# Screening crystals of two elements by maximum zone-centre phonon frequency without LO shift

The question is which of 14 crystals of two elements has a maximum zone-centre phonon frequency without LO shift of 552 cm⁻¹, within 30 cm⁻¹. The maximum zone-centre phonon frequency without LO shift is calculated for one candidate at a time with r2SCAN+rVV10 in the unnamed plane-wave code. Earlier calculations already give the volume per atom for every candidate. These values are collected in the following table.

\begin{tabular}{lr}
\hline
candidate & volume per atom (Å³) \\
\hline
Sb2Se3 (Pnma) & 27.786 \\
SiC (zinc blende) & 10.305 \\
InTe (P-6m2) & 35.777 \\
SnSe (Pnma) & 27.300 \\
As2Te3 (C2/m) & 29.189 \\
BP (Fmm2) & 16.746 \\
PbS (P4/nmm) & 25.864 \\
HfSe2 (CdI2 type) & 25.219 \\
HfO2 (CdI2 type) & 13.692 \\
HfS2 (CdI2 type) & 22.366 \\
ScAg (CsCl type) & 19.680 \\
LiAg (CsCl type) & 15.109 \\
CrBr3 (R-3) & 26.460 \\
CaF2 (fluorite) & 13.248 \\
\hline
\end{tabular}

Among crystals of two elements, the volume per atom and the maximum zone-centre phonon frequency without LO shift have mostly moved in opposite directions in earlier results: where the volume per atom is larger, the maximum zone-centre phonon frequency without LO shift is usually lower. The search uses this as a guide.

First candidate: CrBr3, with a maximum zone-centre phonon frequency without LO shift of 305 cm⁻¹. The result is below the target. I turn to a crystal with a smaller volume per atom, ScAg (19.680 Å³), which gives 169 cm⁻¹. ScAg does not follow the rule of thumb: its result moved away from the target. So volume per atom is not the whole story. The search goes on. Since the value is too low, a smaller volume per atom is needed. SiC has 10.305 Å³ and gives 801 cm⁻¹. The last two results, on a straight line, call for a volume per atom near 13.999 Å³. HfO2 comes closest with 13.692 Å³ and gives 569 cm⁻¹. That matches the target of 552 cm⁻¹, and the search stops after four runs.